Among 9 crystals of space group Cm, a crystal with a volume per atom of 20.1 Å³, within 0.4 Å³, was sought. Candidates were calculated one after another using PBE in VASP. Each candidate is listed below with its mean atomic mass, which was known before the search.

| candidate | mean atomic mass (u) |
|---|---|
| ZnBe4Te | 38 |
| NaH | 12 |
| Al4As3 | 48 |
| B2As3 | 49 |
| TaPtGe4 | 111 |
| ZnBe3Se | 34 |
| Zn5Se2S3 | 58 |
| Al2Cu | 39 |
| TaCl3F | 61 |

In earlier results for crystals of space group Cm, a larger volume per atom was mostly found where the mean atomic mass was higher. This trend guided the search.

The first candidate was ZnBe4Te, with a volume per atom of 14.6 Å³. Since the last result fell short of the target, Zn5Se2S3 was tried next, as its mean atomic mass of 58 u was higher. It gave 21.5 Å³. A straight line through the last two results put the target at a mean atomic mass of about 54 u. Of the remaining candidates, B2As3 came nearest, with 49 u, and it gave 15.9 Å³. Outcome of the search: no match. Following the results and the rule used to choose candidates, the mean atomic mass of the wanted crystal was expected to lie between 49 u and 58 u. No untried candidate was in that window. The closest value, 21.5 Å³, came from Zn5Se2S3.